This search runs through 8 crystals that contain nitrogen one at a time, calculating the band gap with SCAN in VASP 6.6.1, until one gives 2.15 eV within 0.09 eV. The crystal structures were relaxed beforehand with PBE. Candidates, with their mean atomic mass as already known:

```
candidate,structure,mean atomic mass (u)
Sc2GaN3,Immm,33.61
HfTi2CN2,P3m1,52.37
ZrHfNbN3,P3m1,67.44
Ta2CN,Pmmm,96.98
ZrTa2CN2,Cm,82.19
ScAlN2O8,C2,19.00
ScIn3N4,Pm-3m,55.68
Al2In4As3N3,Cm,65.00
```

The choice of the next candidate follows a trend from earlier results for crystals that contain nitrogen: where the mean atomic mass is higher, the band gap is mostly smaller.

The first candidate is ScAlN2O8. Its band gap comes out as 4.45 eV. Above target, so the next candidate is ScIn3N4, with a higher mean atomic mass of 55.68 u. It gives 0.30 eV. A straight line through the last two results puts the target at a mean atomic mass of about 39.33 u. Of the remaining candidates, Sc2GaN3 comes nearest (33.61 u) and gives 1.29 eV. Outcome: no crystal found. Taken together, the results and the search rule put the expected mean atomic mass between 19.00 u and 33.61 u. None of the candidates not yet computed falls in this interval. Closest value obtained: 1.29 eV, for Sc2GaN3.